Cs2SnBrCl5 (I4mm): adjusting the thickness of a film with (100) faces to obtain a set electron affinity

I wanted to know at which thickness of a film with (100) faces the electron affinity of Cs2SnBrCl5 (I4mm) would come to 4.570 eV, within 0.030 eV. This was worked out with PBEsol calculations in VASP. We were able to run the calculations at 3.7, 7.4, 11.1 and 14.8 Å and at no other settings.

The first setting tried was 7.4 Å, and the result was 4.408 eV. The value was below the target. Since one run could not show the direction, a second run was made at 11.1 Å, which gave 4.588 eV. This was within the tolerance of the target, so the search ended.